## Biaxial strain in the (0001) plane required for a target strain normal to the plane in Cd4TeSe2S (P3m1)

For Cd4TeSe2S (P3m1), the biaxial strain in the (0001) plane that gives a strain normal to the plane of −1.756 % within 0.200 % is determined with PBEsol, using VASP 6.6.1. The available settings are limited to -2, -1, +1 and +2 %.

At −1 %, a value of 0.954 % is obtained in the first run. The value obtained so far is too high. Since a crystal that is stretched in a plane usually gets thinner across it, +1 % was run next, and −0.942 % was obtained.

A straight line through the last two runs reaches the target at about +1.9 %. The nearest available setting, +2 %, gives −1.865 %. With this, −1.756 % is reached within the tolerance, and no further setting is tried.